Goal: find, among 15 crystals that contain niobium, a crystal whose formation energy is −0.7010 eV/atom within 0.0500 eV/atom. Calculations use PBE+D3(BJ) in VASP, one candidate at a time.

Previous calculations give these volumes per atom for the candidates.

| candidate | structure | volume per atom (Å³) |
|---|---|---|
| TaNb3Te8 | P2/m | 25.645 |
| ScNbI2N2 | P-6m2 | 19.385 |
| NbGaS4 | P2/m | 19.439 |
| NaNbSe2O7 | Cmcm | 13.931 |
| NbVSn2S8 | P2/m | 20.179 |
| NbBiSe2S2 | Pm | 24.245 |
| TaNbTe2Se2 | P-6m2 | 23.312 |
| NbSn3Te8 | P-6m2 | 28.889 |
| TiNbS4 | P-3m1 | 18.068 |
| YNbTe2Se2 | P-6m2 | 26.112 |
| NbAsBr | P3m1 | 21.107 |
| NbBiP2I2 | P2/m | 27.379 |
| LuNbSe6 | Pm | 22.242 |
| NbMoS4 | Pmma | 17.912 |
| NbMo2S6 | Cm | 17.341 |

Among crystals that contain niobium, a larger volume per atom has mostly gone with a higher formation energy in earlier results, so the choice is made with that in mind.

The search starts with NbGaS4, whose formation energy comes out at −0.7665 eV/atom. With the value too low, NbVSn2S8 comes next for its larger volume per atom of 20.179 Å³, and it gives −0.7222 eV/atom. Close enough to −0.7010 eV/atom. This crystal is the one, found after two runs.